**Selection from crystals that contain zirconium on the basis of bulk modulus**

The aim was to find which of 8 crystals that contain zirconium has a bulk modulus of 205.9 GPa to within 9.0 GPa. Candidates were calculated one after another with SIESTA 5.4.2 at the vdW-DF-cx level.

The volume per atom of each candidate, as known from earlier calculations, is listed in the following table.

```
candidate,structure,volume per atom (Å³)
ZrN,rock salt,11.95
ZrRh,CsCl type,17.36
ZrO2,P4_2/nmc,11.22
ZrTiGe2,P4/mmm,18.86
ZrS2,CdI2 type,21.76
LiZrAlPd,F-43m,15.91
ZrSe2,CdI2 type,24.58
ZrO2,fluorite,10.97
```

Candidates were selected with the help of earlier results for crystals that contain zirconium, which show that a larger volume per atom mostly coincides with a lower bulk modulus. A value of 121.5 GPa was obtained for the first candidate, LiZrAlPd. Since the value fell short of the target, ZrO2 (P4_2/nmc), with a smaller volume per atom of 11.22 Å³, was calculated next, yielding 202.5 GPa. Since this result lies within the tolerance, the search was concluded with this crystal.